For Sc3GaInN5 (Cm), which biaxial strain in the (001) plane gives a volume per atom of 11.48 Å³, to within 0.03 Å³? Calculations with PBEsol, run in VASP, will tell us. The set of available settings is limited to -2.4, -1.2, 0, +1.2 and +2.4 %.

Starting at 0 %, we obtain 11.15 Å³. The value so far is too low. Since stretching a crystal usually gives it more volume, the next setting should be +2.4 %, which gives 11.48 Å³. This is within the tolerance, so the search stops here.